We have 11 crystals of space group Pm-3m. We want one with a density of states near the Fermi level of 0.988 states/eV per atom, give or take 0.030 states/eV per atom. Each candidate is calculated separately with MS2 in VASP 6.6.1.

The table below lists the mean nearest-neighbour distance for each candidate. These values come from earlier calculations.

```
candidate  mean nearest-neighbour distance (Å)
Sc3InB                                    2.54
Ti4C3N                                    2.15
Sc3TlB                                    2.53
Y3AlO                                     2.55
LaB6                                      1.85
Sc3SnC                                    2.45
Hf4C3N                                    2.29
Zr4C3N                                    2.33
TiTa3C4                                   2.21
Ti3AlB                                    2.30
La3AlB                                    2.85
```

For crystals of space group Pm-3m, a larger mean nearest-neighbour distance mostly goes with a higher density of states near the Fermi level. That is what earlier results show. So it guides which candidate we pick.

The first candidate is TiTa3C4. Its density of states near the Fermi level comes out at 0.287 states/eV per atom.

Below target. We go to La3AlB, with its larger mean nearest-neighbour distance of 2.85 Å, and get 0.987 states/eV per atom.

La3AlB meets the target. It gives 0.987 states/eV per atom. The search took two runs.